Among 10 crystals of space group Cm, a crystal with a density of 4.64 g/cm³, within 0.02 g/cm³, was sought. Candidates were calculated one after another with PET-OMat-S in UPET 0.3.1. The mean atomic mass of each candidate was already known and is listed in the following table.

```
candidate     mean atomic mass (u)
SiGe7                        67.06
Si11Sn                       35.64
YSc2Al3N6                    28.65
Ga2In2As3P                   78.10
Si2Ge3Sn                     65.46
Si3Ge3SnC                    54.11
Al2Ga3Sb3As2                 77.83
ZrHfO4                       55.62
Al2Ga2Sb3As                  79.20
AlGa3Sb4                     90.40
```

For crystals of space group Cm, a higher mean atomic mass had mostly coincided with a higher density in earlier results, so candidates were selected with this in mind.

First, YSc2Al3N6 was calculated, with a result of 4.47 g/cm³. Since the result was too low, the next candidate was chosen with a higher mean atomic mass. This was Si11Sn (35.64 u), which gave 2.76 g/cm³. The result for Si11Sn moved away from the target, against the rule of thumb, which showed that the mean atomic mass was not all that mattered. The search was continued. To bring the value up, the search moved to a higher mean atomic mass: Al2Ga2Sb3As, with 79.20 u, gave 4.64 g/cm³. The search therefore ended with this crystal, which came within the tolerance of the target.